## Screening crystals that contain iron by density

Using PBEsol in VASP, I calculated the density for one candidate at a time, to find which of 14 crystals that contain iron reaches 4.34 g/cm³ within 0.30 g/cm³.

Below is the mean atomic mass of every candidate, which did not need to be calculated:

<table>
<tr><th>candidate</th><th>structure</th><th>mean atomic mass (u)</th></tr>
<tr><td>Fe2CoPt</td><td>P4/mmm</td><td>91</td></tr>
<tr><td>Fe2CoPdB4</td><td>Pm</td><td>40</td></tr>
<tr><td>Sr2ZrFeO6</td><td>Fm-3m</td><td>42</td></tr>
<tr><td>MnAlFePt</td><td>F-43m</td><td>83</td></tr>
<tr><td>HfFeB</td><td>P-62m</td><td>82</td></tr>
<tr><td>Sc2Fe</td><td>I4/mcm</td><td>49</td></tr>
<tr><td>Cr2FeRuN</td><td>P4/mmm</td><td>55</td></tr>
<tr><td>Fe3PdPt</td><td>P4mm</td><td>94</td></tr>
<tr><td>TmInFe2</td><td>Heusler</td><td>99</td></tr>
<tr><td>ZnFeO2</td><td>P-6m2</td><td>38</td></tr>
<tr><td>Fe8CoNi3</td><td>P-3m1</td><td>57</td></tr>
<tr><td>FeF2</td><td>P4_2/mnm</td><td>31</td></tr>
<tr><td>Fe4Ni</td><td>I4/m</td><td>56</td></tr>
<tr><td>CrFeIr4Ge2</td><td>R-3m</td><td>128</td></tr>
</table>

Among crystals that contain iron, a higher mean atomic mass has mostly gone together with a higher density in earlier results, and this guided the search.

The first calculation, for MnAlFePt, gave 10.89 g/cm³.

That is too high, so I took a crystal with a lower mean atomic mass next: FeF2, with a mean atomic mass of 31 u. It gave 4.39 g/cm³.

This result, 4.39 g/cm³ for FeF2, is within the tolerance, so the search ended after two runs.